# Density of crystals of four elements and selection of a candidate

The aim is to identify which of 12 crystals of four elements has a density of 4.799 g/cm³, within 0.100 g/cm³. The density is calculated for one candidate at a time with SevenNet-0 in SevenNet.

For guidance, the mean atomic mass of every candidate, known in advance, is tabulated below.

| candidate | structure | mean atomic mass (u) |
|---|---|---|
| KScHf2O6 | Pmm2 | 53.7 |
| In2NiAgPd | P3m1 | 100.5 |
| HfSi2GeO8 | Immm | 36.3 |
| LiZnPO4 | Pnma | 23.9 |
| La2AuSi3Ge3 | Amm2 | 86.3 |
| Ti2INF2 | Pmmm | 45.8 |
| BaSrIn2O5 | Cm | 59.4 |
| HfSi2SnO8 | Pmmm | 40.1 |
| LaSc2BiO6 | P4/mmm | 53.4 |
| Ti2AlRuO6 | R3 | 32.0 |
| YAl2BN4 | Pm | 26.2 |
| Ca2ZrHfO6 | I4/m | 44.6 |

For crystals of four elements, earlier results indicate that the density is mostly higher where the mean atomic mass is higher. The candidates are chosen on this basis.

Starting with YAl2BN4, a value of 3.541 g/cm³ was obtained. To bring the value up, the next pick had a higher mean atomic mass. It was Ti2INF2, whose mean atomic mass was 45.8 u, and the result was 4.821 g/cm³. This crystal reproduces 4.799 g/cm³ within the tolerance and is therefore the one that was looked for.